**Tuning the ionisation energy of HfO2 (Pca2_1) by thickness of a film with (100) faces**

To find the thickness of a film with (100) faces at which HfO2 (Pca2_1) has an ionisation energy of 7.030 eV within 0.001 eV, runs at several settings are calculated with PBE in VASP 6.6.1. Calculations are available only at 5.3, 7.9, 10.6 and 13.2 Å.

Starting at 7.9 Å, the result is 7.059 eV. The result lies above the target. Since one run cannot show the direction, a second one is made at 13.2 Å. It yields 7.027 eV. The results at 7.9 Å and 13.2 Å bracket the target. The next setting, 10.6 Å, lies between them and gives 7.030 eV. The result is within the tolerance, and with that the search is complete after three runs.